To find the pressure that brings the volume per atom of SiO2 (rutile) to 7.61 Å³, within a tolerance of 0.01 Å³, a sequence of LDA calculations was run with the unnamed code. Only the settings -2, -1, 0, 0.9, 2.1, 4.5, 9, 15, 22.5 and 30 GPa are accessible to the calculations, which restricts the comparison to these points.

The first run, at 0 GPa, gives 7.66 Å³. The result so far was too high, and since pressure lowers the volume per atom, the next run used 0.9 GPa, which gave 7.64 Å³. Drawing a straight line through the last two points suggests roughly 2.25 GPa, so the run is made at the nearest setting, 2.1 GPa, which yields 7.61 Å³. This lies within the tolerance, and the search ended there.